**Finding a crystal of the right shear modulus among crystals of the NiAs type**

Which of the 8 crystals of the NiAs type has a shear modulus of 134 GPa, within 5 GPa? We calculate the shear modulus of one candidate after another with r2SCAN in the unnamed plane-wave code.

Earlier calculations provide the formation energy for each of the candidates, which we collect in the table below.

| candidate | formation energy (eV/atom) |
|---|---|
| PdGe | -0.3251 |
| CrP | -0.4099 |
| LaAs | -1.6408 |
| SiGe | 0.4664 |
| InSn | 0.1109 |
| SiPb | 0.6102 |
| MoP | -0.6485 |
| SiSn | 0.4903 |

Among crystals of the NiAs type, a higher formation energy has mostly gone together with a lower shear modulus in earlier results. This trend, which we apply only within crystals of the NiAs type, guides our choice.

1. Beginning with CrP, we find a shear modulus of 154 GPa.
2. The result is too high, so we pick InSn, which has a higher formation energy of 0.1109 eV/atom. Its calculation gives 11 GPa.
3. The linear estimate from the last two results is a formation energy of roughly -0.3371 eV/atom. Among those left, PdGe, at -0.3251 eV/atom, is nearest, and its calculation gives 28 GPa.

After three runs, the search stops without finding the crystal it was meant to find. The rule behind the search and the values obtained so far place the wanted formation energy between -0.4099 eV/atom and -0.3251 eV/atom, but no remaining candidate has a formation energy in that range. Of the crystals computed, CrP came closest, with 154 GPa.